## Finding the shear strain between [001] and [100] that gives Bi2SeO5 (Aem2) the wanted effective hole mass

Using the unnamed code with rVV10, we search for the shear strain between [001] and [100] at which the effective hole mass of Bi2SeO5 (Aem2) comes to 1.81 mₑ within 0.01 mₑ. We can run calculations at 0, +1.8, +3.6 and +5.4 %, and at no other settings.

The first run, at 0 %, gives 1.55 mₑ. With the first run already at an end of the range and its value too low, there was just one direction left to go. Moving that way to +1.8 % gave 1.58 mₑ. The last step went the right way but not far enough, so we continue to +3.6 %. It gives 1.66 mₑ. A straight line through the last two runs reaches the target at about +7.0 %. The nearest available setting is +5.4 %, which gives 1.81 mₑ. With 1.81 mₑ at +5.4 %, the target of 1.81 mₑ is reached, after four runs.